At which biaxial strain in the (10-10) plane does the strain normal to the plane of SrAuAs (P6_3/mmc) reach -1.8 %, within 0.2 %? We answer this with a series of PET-OMat-S calculations in UPET. Runs were possible at -3, -1.5, +1.5 and +3 % and at no other settings, which limits the question to these points.

The first run, at -1.5 %, gives 1.0 %. The value so far was too high. Because a crystal that is stretched in a plane usually gets thinner across it, the next run used +3 %, which gave -1.8 %. The value is therefore acceptable, and the search concludes after two runs in total.